### Selecting a candidate by ionisation energy from films with (001) faces

This memo reports a search among 12 films with (001) faces for one with an ionisation energy of 5.05 eV, to within 0.10 eV. Candidates are calculated one after another with HSE06@PBE using GPAW. The crystal structures had been relaxed with PBE before these calculations. Earlier calculations give the band gap for every candidate, as listed below.

| candidate | crystal structure | film | band gap (eV) |
|---|---|---|---|
| KNaTe(001) | Pnma | 4.7 Å | 2.496 |
| MgWO4(001) | P2/c | 10.0 Å | 5.380 |
| Na3HF2(001) | C2/m | 6.3 Å | 4.939 |
| AlGaS3(001) | C2/m | 13.8 Å | 2.359 |
| CaO(001) | rock salt | 19.4 Å | 4.333 |
| Ag2SO4(001) | Fddd | 15.3 Å | 2.923 |
| SnF2(001) | P4_12_12 | 10.6 Å | 4.369 |
| KNa2I3(001) | – | 11 Å, Na at the surface | 4.236 |
| BaAg2SnS4(001) | I222 | 8.3 Å | 2.301 |
| RbF(001) | rock salt | 14.4 Å | 6.759 |
| NaBiO2(001) | C2/c | 7.2 Å | 2.205 |
| SiGeO4(001) | P2_1/c | 9.4 Å | 4.442 |

For films with (001) faces, earlier results link a larger band gap to a higher ionisation energy in most cases. The choice of candidates follows that trend.

First up is MgWO4(001), at 8.93 eV.

That is too high, so a crystal with a smaller band gap is next: BaAg2SnS4(001), with a band gap of 2.301 eV. It gives 6.04 eV.

With the result too high, the search moves to NaBiO2(001), whose band gap is 2.205 eV, a smaller value. It yields 5.10 eV.

That matches the target of 5.05 eV, and the search ends after three runs.